Determination of the biaxial strain in the (001) plane at which WMo3Se4S4 (Pm) attains a given minimum direct gap

At what biaxial strain in the (001) plane does the minimum direct gap of WMo3Se4S4 (Pm) come to 1.101 eV? A result within 0.010 eV is accepted, and each run is made with PBE+D3(BJ) in GPAW 26.7.0. The settings at which a calculation may be performed are restricted to -3, -2, -1 and 0 %.

The first run, at 0 %, gives 1.155 eV.

The first run was made at the extreme setting, and the value obtained is too high. Only settings on one side remain, so -1 % is taken next. It gives 1.095 eV.

The required value, 1.101 eV, is reproduced within the tolerance, and the search is concluded.

If the results are interpolated, exactly 1.101 eV is expected at about -0.90 %.